At what biaxial strain in the (0001) plane does the strain normal to the plane of Hf8C5 (R-3m) come to 1.229 %, within a tolerance of 0.100 %? Calculations with PBEsol in GPAW are used to find out. For this question the available runs cover -2, -1, +1 and +2 % only.

The opening run is made at +2 % and comes out at -1.156 %. Given that a crystal that is stretched in a plane usually gets thinner across it, a result that is too low calls for a move toward -1 %. The run there gives 0.592 %. A straight line through the last two runs reaches the target at about -2.1 %. The nearest available setting is -2 %, which gives 1.195 %. The value is close enough to the target of 1.229 %, which ends the search after three runs.